For TiVGe2 (Pmm2), we are looking for the share of Ge replaced by Si that gives a lattice parameter b of 4.068 Å within 0.003 Å. Each run is a PET-OMat-S calculation in UPET. We can carry out the calculations at 0, 25, 50, 75 and 100 %, and at no other settings.

Starting from 50 %, we get 4.044 Å. This falls short of the target, and a single run gives no direction, so we added a run at 25 %. The result is 4.069 Å. That result falls inside the tolerance, which completes the search. Between the runs, the value would hit exactly 4.068 Å at roughly 26.0 %, going by interpolation.